Target: a shear modulus of 164.1 GPa, within 3.0 GPa. Candidates: 11 crystals of four elements. Method: PET-OMAD-S in UPET, one candidate per run. The formation energy of every candidate is known from earlier calculations:

| candidate | structure | formation energy (eV/atom) |
|---|---|---|
| TaNbAsP | Imm2 | -0.8693 |
| Ti2VCN2 | P-3m1 | -1.3869 |
| Sn2Pb5Se2S5 | R3m | -0.5183 |
| PdPtSnBi | P3m1 | -0.4199 |
| Ge2SnSe2S | P3m1 | -0.3165 |
| TiVMoC2 | R3m | -0.5490 |
| GaInCdTe4 | I-4 | -0.3262 |
| TiTa2WSi4 | Pmm2 | -0.3547 |
| AlGa7As5P3 | Pm | -0.3560 |
| Ti2ZnCuSi4 | P-4m2 | -0.5027 |
| Al2Ga3Sb4As | R3m | -0.1434 |

The choice draws on earlier results for crystals of four elements: there, a higher formation energy usually comes with a lower shear modulus.

For AlGa7As5P3, the first candidate, the shear modulus comes out as 39.2 GPa. This is too low, so the next candidate has a lower formation energy: Ti2VCN2, at -1.3869 eV/atom. It gives 165.8 GPa. That matches the target of 164.1 GPa, so this is the crystal sought. The search ends after two runs.